We look for the biaxial strain in the (001) plane at which Ba2ScNbO6 (P4/mmm) has a density of 5.845 g/cm³, within 0.010 g/cm³, and run PBE calculations in ABINIT to find it. We can run the calculations only at -1.6, -0.8, 0, +0.8 and +1.6 %.

The first run, at +1.6 %, gives 5.785 g/cm³.

So far the result is too low. We know that stretching a crystal usually lowers its density, so the next run uses +0.8 % and gives 5.850 g/cm³.

This lies within the tolerance, so the search stops here after two runs.

Between the runs, an interpolation puts exactly 5.845 g/cm³ at about +0.862 %.